At which strain along [1-100] under uniaxial stress does the minimum optical phonon frequency of WN2 (P-6m2) reach 565.6 cm⁻¹, within 0.2 cm⁻¹? We answered this with calculations using r2SCAN in the unnamed code. The available runs are restricted to -1, 0, +1 and +2 %, and intermediate settings were not computed.

The search began at +1 %, where the value is 558.7 cm⁻¹. Since the value is too low and one run cannot tell which way to go, we checked +2 % as well and found 552.3 cm⁻¹. From a straight line through the two latest points, the target should lie at about -0.1 %. The closest setting, 0 %, gives 564.9 cm⁻¹. That step went the right way but not far enough, so we moved further to -1 %, which gives 565.5 cm⁻¹. This is within the tolerance, which ends the search after four runs.